The target is a lattice thermal conductivity at 300 K of 76 W/(m K), within 3 W/(m K). The candidates are 14 crystals of three elements. One candidate at a time is calculated with PET-OMAD-S in UPET 0.3.1.

The Debye temperature of every candidate is known from earlier calculations. It is listed below.

```
candidate	structure	elastic Debye temperature (K)
AlBAs2	P-4m2	440
YPtSb	half-Heusler	271
In4SbP3	P-43m	257
CdZnS2	P3m1	269
Zn3BeSe4	P-43m	307
AlGa2Sb3	I-4m2	249
TaCu3Se4	P-43m	214
MgHg2S3	I-4m2	187
Ca3BiN	Pm-3m	370
Ga3In2N5	R3m	468
BNO4	I-4	963
Zn2CdS3	I-4m2	297
AlIn2Sb3	Imm2	215
GaInAs2	P-4m2	261
```

Among crystals of three elements, a higher Debye temperature mostly goes with a higher lattice thermal conductivity at 300 K. This rule comes from earlier results. It is used to pick the next candidate.

The search starts with In4SbP3. The result is 17 W/(m K). The result falls short. Next comes Ga3In2N5, with a higher Debye temperature of 468 K. The calculation gives 50 W/(m K). This is below the target. The next candidate should have a higher Debye temperature. The choice is BNO4 (963 K), which gives 76 W/(m K). The calculation for BNO4 gives 76 W/(m K). That meets the target of 76 W/(m K). The search took three runs.